Finding the thickness of a hydrogen-capped film with (110) faces at which SiC (zinc blende) reaches a target ionisation energy

Which thickness of a hydrogen-capped film with (110) faces gives SiC (zinc blende) an ionisation energy of 6.25 eV? We accept results within 0.01 eV. The calculations use GPAW with PBE0@PBE. The crystal structures were relaxed beforehand with LDA. The available settings are 4.6, 6.1, 7.7 and 9.2 Å. Runs at any other setting are not possible.

The first setting is 9.2 Å. It gives 6.09 eV. The first run already sat at an end of the range and came out too low. So the search can only move in one direction. We try 7.7 Å next. It gives 6.11 eV. The step helped, but too little. A run further on, at 4.6 Å, gives 6.26 eV. The result lies within the tolerance of the target value. We stop.

The runs are summed up in the table that follows. They appear in the order in which they were made.

```
thickness (Å)  ionisation energy (eV)
9.2                              6.09
7.7                              6.11
4.6                              6.26
```